At which biaxial strain in the (0001) plane does the minimum direct gap of SnSeS (P3m1) reach 1.019 eV within 0.030 eV? Determined by calculations with PBE+D3(BJ) in VASP 6.6.1. The available settings are limited to -1.6, -0.8, 0, +0.8 and +1.6 %.

The first run, at 0 %, gives 1.232 eV. Too high, direction unknown from one run. Second run at +0.8 % gives 1.036 eV. That matches 1.019 eV within tolerance, and the search stops here, after two runs.